Selection among crystals that contain aluminium by band gap

The task is to find, among 13 crystals that contain aluminium, one with a band gap of 0.67 eV ± 0.10 eV. The candidates are calculated one after another with LDA in GPAW 26.7.0. The crystal structures were relaxed beforehand with PBEsol. The mean atomic mass of each candidate is already known and listed below.

```
candidate	mean atomic mass (u)
Al2GaInN4 (Cm)	36.82
ScAlN2 (C2/m)	24.99
LuYAl2O6 (Fm-3m)	41.38
AlBN2 (Pmc2_1)	16.45
AlGa2SbN4 (P-42m)	43.03
AlGa3AsP3 (Cm)	50.50
Sc2AlGaO6 (P-6m2)	28.26
AlGa7As6P2 (R3)	64.16
AlAgTeSe (I2_12_12_1)	85.36
AlIn2As3 (Imm2)	80.23
AlCu (R-3m)	45.26
Al4BSb3As2 (Cm)	63.39
AlIn2As3 (Cmc2_1)	80.23
```

For crystals that contain aluminium, earlier results suggest that a higher mean atomic mass usually comes with a smaller band gap, so the choice follows that trend. We start with AlIn2As3 (Imm2), which gives 0.17 eV. The value is too low. Moving to a lower mean atomic mass, we calculate AlGa7As6P2, whose mean atomic mass is 64.16 u, and obtain 0.00 eV. With AlGa7As6P2, the value went in the wrong direction. The mean atomic mass evidently does not decide the result on its own, and the search goes on. A candidate with a lower mean atomic mass should bring the value up. The next one is AlGa3AsP3, whose mean atomic mass is 50.50 u, and it gives 1.39 eV. Linear estimate from the last two results: the target should lie at a mean atomic mass near 57.58 u. The closest remaining candidate is Al4BSb3As2, with 63.39 u. Its result is 0.61 eV. This matches the target of 0.67 eV within the tolerance. The crystal sought has been found.